The task is to find the biaxial strain in the (111) plane that gives Mg4TeSe3 (Pm-3m) a volume per atom of 21.41 Å³, to within 0.06 Å³. The runs use r2SCAN in the unnamed plane-wave code. Calculations are available only at the following settings: -2, -1, 0, +1 and +2 %.

The search begins at 0 %, with a result of 22.04 Å³. So far the result is too high. It is known that stretching a crystal usually gives it more volume. The search therefore continues with -1 % and obtains 21.72 Å³.

The linear estimate from the last two runs is about -2.0 %. We take -2 %, the nearest setting available, and obtain 21.40 Å³. This lies within the tolerance of the target, so the search ends after three runs.